Among 10 crystals that contain zinc, one is sought whose band gap equals 1.09 eV to within 0.06 eV. Candidates are calculated in turn with LDA, using GPAW. Structural relaxation preceded these calculations and was carried out with PBE. The mean atomic mass is already known for each candidate and is listed below:

| candidate | structure | mean atomic mass (u) |
|---|---|---|
| ZnGa2Te4 | I-4 | 102.18 |
| ZnCdO2 | Cm | 52.45 |
| ZnPdIr2B2 | Cc | 96.31 |
| Sr2ZnMoO6 | Fm-3m | 43.26 |
| Zn2NiHg | P4/mmm | 97.51 |
| Zn2SeS | R3m | 60.45 |
| Na3YZnSe4 | P-43m | 59.90 |
| Zn2CdSe3 | Cm | 80.01 |
| MgZn5O6 | P31m | 37.27 |
| MgZnO2 | R3m | 30.42 |

Earlier results for crystals that contain zinc show that those with a higher mean atomic mass mostly have a smaller band gap. This guides the choice of candidates. Starting with ZnGa2Te4, one obtains a band gap of 0.86 eV. This is too low, so a crystal with a lower mean atomic mass is taken next: ZnPdIr2B2, whose mean atomic mass is 96.31 u. It gives 0.00 eV. For ZnPdIr2B2, the value departs from the target rather than approaching it, which shows that the mean atomic mass is not all that matters. The search goes on. Being too low, this result points to a crystal with a lower mean atomic mass. The choice falls on ZnCdO2 (52.45 u), which yields 0.00 eV. Since the value is too low, MgZnO2 is calculated next, its mean atomic mass (30.42 u) being lower. The result is 1.57 eV. On a linear estimate from the two most recent results, the target corresponds to a mean atomic mass near 37.16 u. The closest remaining candidate is MgZn5O6, at 37.27 u. Its result is 1.06 eV. Its value lies within the tolerance, and this crystal is accordingly the one that was sought. The search required five runs.